### Matching a wanted Fermi velocity within crystals of the CdI2 type

Candidates: 10 crystals of the CdI2 type. Target Fermi velocity: 3.013 ×10⁵ m/s, within 0.100 ×10⁵ m/s. Method: WC in FLEUR, one candidate at a time. These calculations start from structures relaxed with PBE. Each candidate's mean atomic mass is listed below. No calculation is needed for it.

| candidate | mean atomic mass (u) |
|---|---|
| Mg2Co | 35.8 |
| In2F | 82.9 |
| CoGe2 | 68.1 |
| V2N | 38.6 |
| MnFe2 | 55.5 |
| Ta2N | 125.3 |
| Nb2N | 66.6 |
| Fe2Ni | 56.8 |
| CoSi2 | 38.4 |
| PdTe2 | 120.5 |

Earlier results cover crystals of the CdI2 type. In these, the Fermi velocity is mostly higher where the mean atomic mass is higher. The search uses this as a guide.

1. The opening candidate, Ta2N, yields 6.488 ×10⁵ m/s.
2. Too high. CoGe2, with a lower mean atomic mass of 68.1 u, comes next. It yields 3.564 ×10⁵ m/s.
3. Fitting a straight line to the last two points gives a mean atomic mass of about 57.3 u. Fe2Ni, at 56.8 u, is the nearest match left. It yields 2.945 ×10⁵ m/s.

The result matches 3.013 ×10⁵ m/s. This crystal is the answer.